# Search over share of Al replaced by Ga for a target volume per atom of Al2AsP (Pmc2_1)

For Al2AsP (Pmc2_1), the share of Al replaced by Ga is varied until the volume per atom comes to 21.45 Å³ within 0.06 Å³. Method: GFN1-xTB, program: tblite 0.8.0. The available settings are limited to 0, 25, 50 and 75 %.

A first run at 75 % gives 22.70 Å³. With the first value too high and the first setting already at the edge of the range, all remaining candidates lie on one side. The run at 50 % followed, giving 22.23 Å³. The last two runs, joined by a straight line, put the target near 9 %. At 0 %, the nearest available setting, 21.44 Å³ is obtained. The result lies within the tolerance of the target, so the search was ended after three runs.